## Finding the pressure at which LaAlO3 (cubic perovskite) reaches a target mean nearest-neighbour distance

The question here is at which pressure the mean nearest-neighbour distance of LaAlO3 (cubic perovskite) reaches 2.029 Å, within 0.002 Å. Calculations with PBEsol+D3 in SIESTA are used to answer it. Only the settings 0, 3, 6, 9 and 12 GPa were available for the runs.

With 0 GPa as the first setting, the result is 2.038 Å.
It is known that pressure usually brings the atoms closer together. With the present value too high, the next run therefore uses 3 GPa, which yields 2.028 Å.
With this value inside the tolerance, the search is complete after two runs.
By interpolation between the runs, the exact value of 2.029 Å corresponds to about 2.70 GPa.